**Substitution energy across lead-doped crystals**

This entry looks for a substitution energy of 1.657 eV, to within 0.300 eV, among 11 lead-doped crystals, calculating one candidate at a time with r2SCAN in VASP. Distances to the site's neighbours for each candidate, from earlier calculations:

| candidate | crystal structure | defect | mean distance to neighbours (Å) |
|---|---|---|---|
| Al2O3 | R3m | Pb-doped, cell of 35 atoms | 2.29 |
| Na2TaO3 | C2/m | Pb-doped, cell of 36 atoms | 2.48 |
| AlGa2In2Sb5 | Imm2 | Pb-doped, cell of 30 atoms | 2.96 |
| AgSbTe2 | R-3m | Pb-doped, cell of 28 atoms | 3.16 |
| PdIrGe | P4/nmm | Pb-doped, cell of 24 atoms | 2.70 |
| LuInAu2 | Heusler | Pb-doped, cell of 32 atoms | 3.08 |
| Zr2HfN3 | P-3m1 | Pb-doped, cell of 24 atoms | 2.48 |
| Al4Ga2AsP5 | Cm | Pb-doped, cell of 36 atoms | 2.68 |
| SrAgAs | P6_3/mmc | Pb-doped, cell of 24 atoms | 2.85 |
| MgSc2S4 | spinel | Pb-doped, cell of 28 atoms | 2.77 |
| In4Te3 | R-3m | Pb-doped, cell of 28 atoms | 3.22 |

Previous data on lead-doped crystals link a larger distance to the site's neighbours to a lower substitution energy in most cases, and that steers which candidate comes next.

Pb-doped AgSbTe2 is calculated first and gives -0.202 eV. Below target, so the next pick is Pb-doped AlGa2In2Sb5, whose distance to the site's neighbours, 2.96 Å, is smaller. Result: 1.026 eV. A linear estimate from the last two results places the target near a distance to the site's neighbours of 2.86 Å. The closest remaining candidate is Pb-doped SrAgAs (2.85 Å), which gives 1.638 eV. After three runs, Pb-doped SrAgAs hits the target of 1.657 eV with 1.638 eV.